Calculations with PBE+D3 in SIESTA 5.4.2 are used to locate the share of In replaced by Ga at which the density of InN (zinc blende) equals 6.30 g/cm³ to within 0.04 g/cm³. Runs are available only at 0, 25, 50, 75 and 100 %.

The search starts at 25 %, where the value is 6.50 g/cm³. Too high, but one run gives no direction. A second run at 0 % yields 6.58 g/cm³.

Since the value moved away from the target, 50 % on the other side comes next and yields 6.37 g/cm³. A linear estimate from the last two runs puts the target near 67 %. The closest setting available is 75 %, and it yields 6.19 g/cm³. The target of 6.30 g/cm³ lies between the results for the neighbouring settings 50 % and 75 %, but neither is within the tolerance. The closest is 50 %, with 6.37 g/cm³. A straight line between the two results reaches the target at about 60 %.